This search goes through 10 crystals that contain manganese for a basal-plane product of resistivity and mean free path of 17.4 ×10⁻¹⁶ Ω m², within 0.2 ×10⁻¹⁶ Ω m². PBE calculations in VASP treat one candidate at a time.

Below is the Fermi velocity for each candidate, as found in earlier calculations.

| candidate | structure | mean Fermi velocity (×10⁵ m/s) |
|---|---|---|
| MnAu2 | I4/mmm | 7.881 |
| Mn2PdPt | P4mm | 2.478 |
| MnCo3 | P-6m2 | 2.640 |
| Mn2CoPd | P-6m2 | 3.698 |
| MnCo2Ni | P4mm | 2.064 |
| MnAl | P4/mmm | 4.629 |
| MnPt | P4/mmm | 6.021 |
| MnGa | P4/mmm | 5.082 |
| Mn2CoNi | P4/mmm | 2.656 |
| MnCoNiPt | P4mm | 1.944 |

Among crystals that contain manganese, a higher Fermi velocity has mostly gone with a larger basal-plane product of resistivity and mean free path in earlier results. The choice follows this trend.

Starting with MnCo3 gives 4.9 ×10⁻¹⁶ Ω m². Since the value is too low, MnPt is tried next for its higher Fermi velocity of 6.021 ×10⁵ m/s. It gives 17.5 ×10⁻¹⁶ Ω m². That matches 17.4 ×10⁻¹⁶ Ω m² within the tolerance. The search stops after two runs.